Dependence of the maximum atomic spin moment of Mg7MnAs4 (P-42m) on the pressure

The aim is to find the pressure at which the maximum atomic spin moment of Mg7MnAs4 (P-42m) reaches 2.990 μB, within 0.020 μB. Calculations with PBE in GPAW are used to answer this. Calculations are available only at the settings 0, 1, 2 and 3 GPa.

The search begins at 2 GPa, where the result is 3.079 μB. The value is above the target, and one result alone does not indicate the direction to go. A second run at 1 GPa gives 3.207 μB.

From the last two runs, a linear estimate puts the target at roughly 2.7 GPa. At 3 GPa, the nearest setting available, the result is 2.978 μB. This is close enough to the target of 2.990 μB, and the search stops.